To find at which biaxial strain in the (0001) plane the strain normal to the plane of Al2PN (R3m) comes to 0.73 %, within 0.06 %, we ran calculations with revPBE in SIESTA. Calculations can be run only at the following settings: -1.5, -0.75, +0.75 and +1.5 %.

At -0.75 %, the first calculation gives 0.30 %. So far the result is too low. It is known that a crystal that is stretched in a plane usually gets thinner across it, and this points to -1.5 % as the next setting. That run gives 0.71 %. The value falls within the tolerance of the target, which completes the search in two runs.